## Which of the crystals of four elements has the wanted transverse speed of sound

The question is which of 10 crystals of four elements has a transverse speed of sound of 2.474 km/s, within 0.070 km/s. We calculate the transverse speed of sound one candidate at a time, with BEEF-vdW in VASP.

The following table lists the volume per atom for each candidate, taken from earlier calculations.

| candidate | volume per atom (Å³) |
|---|---|
| BaYSe2F (P4/mmm) | 27.970 |
| InCuSeS (Pmm2) | 24.151 |
| Ti4PdPt3Ge4 (P-43m) | 18.018 |
| Mg2AlAgSe4 (I-42m) | 26.502 |
| MgSnPbTe3 (P3m1) | 32.620 |
| NbAlPb2O6 (Fm-3m) | 12.481 |
| Ca2NbAlO6 (Fm-3m) | 11.646 |
| Al2CuAgTe4 (I-4) | 30.377 |
| Al4Co2AgRu (I4/mmm) | 13.272 |
| BaBiAsO6 (P312) | 16.217 |

Earlier results for crystals of four elements show that those with a larger volume per atom mostly have a lower transverse speed of sound, and this guides the choice.

For Ti4PdPt3Ge4, the first candidate, the transverse speed of sound is 2.372 km/s. Too low. The next candidate, BaBiAsO6, has a smaller volume per atom of 16.217 Å³ and gives 2.482 km/s. The search is complete after two runs, since this crystal meets the requirement.